Finding the thickness of a film with (101) faces that gives SiO2 (rutile) a set ionisation energy

The thickness of a film with (101) faces is sought at which the ionisation energy of SiO2 (rutile) comes to 7.80 eV (tolerance 0.03 eV). Method: PBE+D4 in CP2K. The geometries come from an earlier relaxation with PBEsol. Runs are possible only at 4.5, 6.8, 9 and 11.3 Å.

Start at 9 Å, which gives 7.22 eV.

Too low, so a probe at 11.3 Å follows and gives 7.21 eV.

The last step led away from the target. The other side, at 6.8 Å, gives 7.29 eV.

Still short of the target, so the next run goes further, to 4.5 Å, and gives 7.80 eV.

This meets the target: 4.5 Å gives 7.80 eV, after four runs.

In order, the runs were as follows.

| thickness (Å) | ionisation energy (eV) |
|---|---|
| 9 | 7.22 |
| 11.3 | 7.21 |
| 6.8 | 7.29 |
| 4.5 | 7.80 |